Calculations with SevenNet-0 in SevenNet 0.13.0 were used to establish the biaxial strain in the (0001) plane at which CuW (R-3m) attained a density of 14.13 g/cm³, with a tolerance of 0.03 g/cm³. The grid of settings comprised -2.25, -1.5, -0.75 and 0 % only.

The first run, at 0 %, gave 13.97 g/cm³. The result was too low. It is known that stretching a crystal usually lowers its density. The search therefore moved to −0.75 %, and this run gave 14.14 g/cm³.

This lay close enough to the target of 14.13 g/cm³, and the search stopped after two runs. An interpolation of the results indicated that exactly 14.13 g/cm³ would be obtained at roughly −0.706 %.